The task is to find the biaxial strain in the (100) plane that gives TiCu (P4/nmm) a density of 6.33 g/cm³, to within 0.01 g/cm³. The density is calculated with GAM in VASP 6.6.1. Only the settings -2.4, -1.2, 0, +1.2 and +2.4 % can be computed.

The search starts at 0 %, where the value is 6.25 g/cm³. At this stage the value is too low. Because stretching a crystal usually lowers its density, the search moves to -1.2 %. The result is 6.31 g/cm³.

A further step in the same direction is needed. The run at -2.4 % gives 6.37 g/cm³. Between the neighbouring settings -2.4 % and -1.2 %, the result passes the target of 6.33 g/cm³. Neither setting comes within the tolerance. The closest value belongs to -1.2 % and is 6.31 g/cm³. An estimate by straight-line interpolation gives about -1.6 % for the target.